## Picking a crystal by ionisation energy from films with (010) faces

I go through 12 films with (010) faces one by one, calculating the ionisation energy with r2SCAN+rVV10 in the unnamed plane-wave code, until one is within 0.10 eV of 7.26 eV. Structure relaxation was done earlier, with r2SCAN. The band gap of every candidate is known from earlier calculations. I list them here.

| candidate | crystal structure | film | band gap (eV) |
|---|---|---|---|
| SnPb4Te2S3(010) | I4mm | 9.3 Å | 0.54 |
| Cd2Hg3Te3Se2(010) | Cm | 9.2 Å | 1.16 |
| ZnCd2Hg3Te3S3(010) | Cm | 6.5 Å | 1.25 |
| GaIn3P4(010) | Cm | 8.2 Å | 1.60 |
| PbSO3(010) | P2_1/m | 8.0 Å | 2.85 |
| AlGaO3(010) | Cc | 5.6 Å | 3.71 |
| TaVO5(010) | P2_1/m | 5.6 Å | 2.44 |
| Al2Ga2AsP3(010) | Cm | 3.9 Å | 2.31 |
| CdPbAsP(010) | Cc | 12.9 Å | 0.39 |
| CrIn2TeO8(010) | Cmmm | 6.9 Å | 0.38 |
| Cu2GeSe3(010) | Cc | 11.9 Å | 0.31 |
| LiCoF4(010) | P2_1/c | 7.2 Å | 1.15 |

Earlier results for films with (010) faces show that those with a larger band gap mostly have a higher ionisation energy. I use this to choose the next candidate.

Run 1 is CrIn2TeO8(010), giving 6.94 eV. Since the value is too low, I pick SnPb4Te2S3(010), whose band gap is larger at 0.54 eV. Result: 4.13 eV. For SnPb4Te2S3(010) the value went the wrong way despite its band gap, so the rule of thumb does not hold every time. The search continues. Since the value is too low, I pick AlGaO3(010), whose band gap is larger at 3.71 eV. Result: 7.35 eV. This crystal meets the target of 7.26 eV, and the search is over.